We want to find the strain along [0001] under uniaxial stress at which InN (wurtzite) has a band gap of 0.64 eV, give or take 0.01 eV. The runs use HSEsol in VASP. The structures used here were relaxed beforehand with PBEsol. Calculations are possible at 0, +0.8, +1.6 and +2.4 %, and at no other settings.

To begin, we calculate at 0 %. The result is 0.68 eV.

With the first run at the end of the range already too high, every remaining candidate lies on one side. The workflow picks +0.8 % and obtains 0.64 eV. That is close enough to 0.64 eV, and the search ends after two runs.